# Searching crystals that contain aluminium for a target shear modulus

One at a time, 13 crystals that contain aluminium are calculated with PET-OMat-S in UPET until one gives a shear modulus of 31 GPa within 3 GPa. The table below lists the formation energy of each candidate, known from earlier calculations.

| candidate | formation energy (eV/atom) |
|---|---|
| Al2GaTe3 (C2/m) | -0.24 |
| TiTaAl10 (P312) | -0.18 |
| TiAl4Ni (Amm2) | -0.38 |
| Al2Ni3Pt3 (Fmmm) | -0.61 |
| Al6Sb2As3P (Pm) | -0.35 |
| TaAl2Ru3 (P4/mmm) | -0.66 |
| Al3Co2Ir (P4/mmm) | -0.72 |
| AlGa4Sb5 (Imm2) | -0.14 |
| TaAl10Re (P312) | -0.19 |
| Al3CuPtRh3 (P4mm) | -0.85 |
| AlNi2W (Heusler) | -0.15 |
| HfAlC2 (P-6m2) | -0.10 |
| Al3FeNi3Cu (P4mm) | -0.43 |

Earlier results for crystals that contain aluminium indicate that those with a higher formation energy mostly have a lower shear modulus, which is used to guide the search.

1. For Al2Ni3Pt3, the first candidate, the calculated shear modulus is 84 GPa.
2. A higher formation energy is needed, and AlGa4Sb5 (-0.14 eV/atom) is calculated next, returning 30 GPa.

Matching the target of 31 GPa, this crystal is the one sought, found after two runs.